# Which strain along [001] under uniaxial stress brings Al4W (Cm) to the desired volume per atom

Using r2SCAN in VASP 6.6.1, I searched for the strain along [001] under uniaxial stress at which the volume per atom of Al4W (Cm) equals 15.92 Å³, within a tolerance of 0.01 Å³. As it stands, we can compute results at -0.5, 0, +0.5 and +1 % and at no other settings.

I began at 0 %, which gave 15.81 Å³.

With the result too low, I relied on the fact that stretching a crystal usually gives it more volume. That points towards +0.5 %, which gave 15.87 Å³.

A linear estimate from the last two runs places the target at about +0.92 %. I ran the nearest available setting, +1 %, and obtained 15.92 Å³.

With this result the target is met within the tolerance, after three runs.